Dependence of the mean nearest-neighbour distance of ZnSiO3 (Imm2) on biaxial strain in the (100) plane

Calculations with PBEsol in VASP 6.6.1 were used to establish at which biaxial strain in the (100) plane the mean nearest-neighbour distance of ZnSiO3 (Imm2) comes to 1.8156 Å, with a tolerance of 0.0030 Å. Only the settings -2.4, -1.2, 0, +1.2 and +2.4 % can be used for the runs.

Starting at 0 % gave 1.8321 Å. Because stretching a crystal usually moves its atoms apart, a result that is too high indicates on which side the next setting lies. -2.4 % was therefore run, giving 1.8007 Å. A linear estimate from the last two results places the target near -1.3 %. The closest available setting is -1.2 %, which gave 1.8168 Å. This lies within the tolerance, and the search was completed.